We determine the biaxial strain in the (0001) plane at which the density of BN (P6_3/mmc) reaches 2.247 g/cm³ within 0.007 g/cm³, using rVV10 calculations in the unnamed plane-wave code. Within this study, simulations are restricted to -1, 0, +1 and +2 %.

A first calculation at -1 % returns 2.297 g/cm³.

The value so far is too high. Since stretching a crystal usually lowers its density, the next run uses +1 % and gives 2.200 g/cm³.

Following a straight line through the latest pair of runs points to roughly 0.0 %. The calculation at 0 % returns 2.248 g/cm³.

This lies within the tolerance of the target, so the search ends after three runs.